### Setting the density of B2PN (R3m) by biaxial strain in the (0001) plane

Task: find the biaxial strain in the (0001) plane at which the density of B2PN (R3m) reaches 3.154 g/cm³, within 0.008 g/cm³. Calculations use PBE in VASP 6.6.1. Runs are possible at -1.5, -0.75, 0, +0.75 and +1.5 % only.

First run, at 0 %: 3.118 g/cm³. Current result: too low. From physics, stretching a crystal usually lowers its density. So the search moves to -1.5 %. Result: 3.202 g/cm³.

A straight line through the last two runs reaches the target at about -0.64 %. The nearest available setting is -0.75 %. It gives 3.159 g/cm³. This falls within the tolerance, and the search is done.